## Adjusting biaxial strain in the (100) plane to reach a chosen volume per atom in Ag5PdSn2 (Pmm2)

Goal: a volume per atom of 19.008 Å³ (within 0.030 Å³) for Ag5PdSn2 (Pmm2), to be reached by adjusting the biaxial strain in the (100) plane. All runs used PBE in VASP. The runs were limited to 0, +1, +2 and +3 %. No other settings were possible.

Started at 0 %. Result: 18.805 Å³. Result too low. Because stretching a crystal usually gives it more volume, the search moved to +1 %, which returned 19.010 Å³. The search ended here, since the result was inside the tolerance. Total: two runs.